Selection of a crystal from films that contain zinc by its ionisation energy

The question is which of 11 films that contain zinc has an ionisation energy of 4.53 eV, within 0.03 eV. The ionisation energy is calculated with r2SCAN in VASP 6.6.1, one candidate at a time.

The band gap of each candidate is known from earlier calculations. The values are listed below.

| candidate | crystal structure | film | band gap (eV) |
|---|---|---|---|
| Zn2HgTe3(11-20) | P3m1 | 4.4 Å | 2.13 |
| ZnHgTeS(11-20) | P3m1 | 4.3 Å | 2.37 |
| ZnCd2Te3(100) | Imm2 | 6.7 Å | 1.98 |
| MgZnO2(11-20) | R-3m | 4.5 Å | 0.44 |
| MgZn3Cd2S6(10-10) | P31m | 17.6 Å | 2.64 |
| ZnHgS2(11-20) | R3m | 5.9 Å | 1.90 |
| ZnCd2S3(100) | C2 | 12.0 Å | 2.16 |
| Mg3Zn2CdTe6(10-10) | P31m | 6.7 Å | 2.77 |
| Zn4TeSe2S(100) | I-42m | 5.7 Å | 2.53 |
| MgZnTe2(11-20) | P3m1 | 4.4 Å | 3.36 |
| ZnCdSe2(11-20) | P3m1 | 8.3 Å | 2.21 |

Guide for the search: earlier results for films that contain zinc. In these, the ionisation energy is mostly higher where the band gap is larger.

First, MgZnTe2(11-20) is tried. Its ionisation energy is 6.09 eV. Since the value is too high, ZnHgS2(11-20) follows. Its band gap of 1.90 eV is smaller. The calculation gives 6.07 eV. The last result is too high. A crystal with a smaller band gap is next. This is MgZnO2(11-20), with a band gap of 0.44 eV. It gives 4.53 eV. This is the crystal looked for. The search concludes.